### Picking from crystals that contain tellurium a crystal with the right minimum direct gap

Among 9 crystals that contain tellurium, the aim was to find one whose minimum direct gap is 0.42 eV, give or take 0.02 eV. Each candidate was calculated in turn with optB88-vdW, using VASP 6.6.1. I should mention that the crystal structures were relaxed beforehand with r2SCAN+rVV10, not with the method used here.

The table below lists each candidate together with its mean atomic mass, known beforehand.

| candidate | mean atomic mass (u) |
|---|---|
| Sc3BiTe2Se4 (Cm) | 91.49 |
| Mo2Te3Se (P3m1) | 108.95 |
| Sn3Sb6Te11Se (Cm) | 122.35 |
| WMo3Te7Se (P3m1) | 120.32 |
| BiSb3Te2Se4 (Cm) | 114.53 |
| Sn3Bi6Te11Se (Cm) | 147.27 |
| Mo4Te5S3 (Cm) | 93.17 |
| W2Te3Se (P3m1) | 138.24 |
| PbSb2Te4 (R-3m) | 137.30 |

Within crystals that contain tellurium, earlier results point to a smaller minimum direct gap for those with a higher mean atomic mass in most cases, so I used that as a guide.

1. For PbSb2Te4, the first candidate, the minimum direct gap came out as 0.32 eV.
2. With the result too low, I turned to Sn3Sb6Te11Se, which has a lower mean atomic mass (122.35 u), and obtained 0.28 eV.
3. Sn3Sb6Te11Se went the wrong way, contrary to the rule of thumb, which shows that the mean atomic mass is not the whole story. Since the result is below the target, I picked BiSb3Te2Se4, whose mean atomic mass is lower, at 114.53 u. It came out at 0.41 eV.

So this is the crystal in question, and the search ended after three runs.